Using SevenNet with SevenNet-0, the mean nearest-neighbour distance is calculated for candidates from 15 crystals that contain phosphorus, one at a time, until one reaches 2.747 Å within 0.030 Å.

For each candidate, the mean atomic mass is available in advance, as follows.

| candidate | structure | mean atomic mass (u) |
|---|---|---|
| In6AsP5 | C222 | 77 |
| Ga2In2AsP3 | R3m | 67 |
| AlGaInP3 | Cm | 51 |
| In4Sb2AsP | R3m | 101 |
| In4PN3 | Pmm2 | 67 |
| Al3In3SbAs4P | Cm | 73 |
| SbPO4 | Cmmm | 36 |
| GaBP2 | R3m | 36 |
| NaYZn6P5 | I4mm | 51 |
| Y3InP3N | P4/mmm | 61 |
| In4SbP3 | Amm2 | 84 |
| Gd2GaAu2P | P-6m2 | 135 |
| In6PN5 | Cm | 66 |
| Ga3InP4 | P3m1 | 56 |
| Y3InPN3 | P4/mmm | 57 |

For crystals that contain phosphorus, previous results indicate that the mean nearest-neighbour distance is mostly larger where the mean atomic mass is higher, and the search makes use of this.

The search starts with In4PN3, which gives 2.247 Å. This is too low, so a crystal with a higher mean atomic mass comes next: Gd2GaAu2P, whose mean atomic mass is 135 u. It gives 2.765 Å. The result is within tolerance of the target, which identifies this as the crystal sought.